Which of these 10 crystals that contain nitrogen reaches a density of 12.949 g/cm³, to within 0.200 g/cm³? To find out, we run PET-OMat-S calculations in UPET 0.3.1, one crystal after another.

Each candidate's mean atomic mass is available from the outset and is listed below.

\begin{tabular}{lrr}
\hline
candidate & structure & mean atomic mass (u) \\
\hline
Al2In2BN5 & R3m & 36.44 \\
ZrTaCN & R3m & 74.55 \\
MgGeN2 & P-6m2 & 31.24 \\
V2CN & R-3m & 31.98 \\
Zr2TaNbC2N2 & Pm & 63.54 \\
Cu4HN & P-43m & 44.87 \\
Zr2VCN2 & P-3m1 & 45.57 \\
TiTa4N5 & P-6m2 & 84.17 \\
GaIn4As3N2 & R3m & 78.18 \\
Ga2InN3 & R3 & 49.38 \\
\hline
\end{tabular}

For crystals that contain nitrogen, earlier calculations suggest that mean atomic mass and density tend to rise together. The choice of the next candidate follows this trend.

For Zr2TaNbC2N2, the first candidate, we get 8.933 g/cm³.

The result is below the target. Next is TiTa4N5, whose mean atomic mass is higher at 84.17 u, and it comes out at 13.012 g/cm³.

This crystal meets the target within the tolerance. The search took two runs in total.